At which biaxial strain in the (001) plane does the density of Si3C (P-4m2) come to 2.69 g/cm³, within 0.01 g/cm³? The search answers this with LDA calculations in CP2K 2026.2. Calculations are available only at 0, +1.2, +2.4 and +3.6 %.

The first run is at 0 %. It gives 2.81 g/cm³. A result that is too high calls for a change of setting. The change is chosen because stretching a crystal usually lowers its density. +1.2 % is taken next. It yields 2.77 g/cm³. A linear estimate gives about +3.6 %. The run is made at +3.6 %, as close as the settings allow. The result is 2.69 g/cm³. This is within the tolerance. The search ends here.

For reference, the following table gives every run in the order in which it was made.

```
strain (%),density (g/cm³)
0,2.81
1.2,2.77
3.6,2.69
```